For CuAg (P4/mmm), the strain along [100] under uniaxial stress is varied until the mean nearest-neighbour distance comes to 2.6827 Å within 0.0030 Å, with each run calculated by EAM in LAMMPS 22 Jul 2025. At present, the calculations can be carried out at -2, -1, +1 and +2 % only.

Starting at +1 %, the calculation gives 2.7397 Å.

Our value at this stage is too high, and stretching a crystal usually moves its atoms apart. The next setting is therefore -2 %, with a result of 2.6835 Å. With this result inside the tolerance, no further runs are needed.